Finding the biaxial strain in the (001) plane at which the band gap of LaTa2AlSe8 (C2) is 0.448 eV, within 0.010 eV, took several WC calculations in GPAW 26.7.0, which I describe below. I should add that the structures used here had already been relaxed with PBE. Runs are possible only at 0, +1.5, +3 and +4.5 %, so that is the set of settings to choose from.

To begin with I tried +1.5 %, which gave 0.319 eV. This was below the target, but with only one run I could not tell which direction to take, so I tried 0 % next and got 0.220 eV. A straight line through the last two runs reaches the target at about +3.5 %, and the nearest setting available is +3 %, which gave 0.402 eV. The value moved toward the target without reaching it, so the next run was at +4.5 %, further in the same direction, and came out at 0.455 eV. Since this lies within the tolerance, the search was complete after four runs. Exactly 0.448 eV would lie at about +4.30 %, going by an interpolation between the runs.